The task was to set the biaxial strain in the (001) plane so that FeNi3Pt2 (P4/mmm) had a strain normal to the plane of −3.275 %, within 0.300 %. Calculations with PET-OMat-S in UPET 0.3.1 answered it. Runs were possible only at -2, -1, +1 and +2 %.

The first run was at +1 %. It gave −1.512 %.

We had a value that was too high. The physics was clear: a crystal that is stretched in a plane usually gets thinner across it. So +2 % came next. Its result was −3.075 %.

The result was close enough to the target of −3.275 %. The search ended after two runs.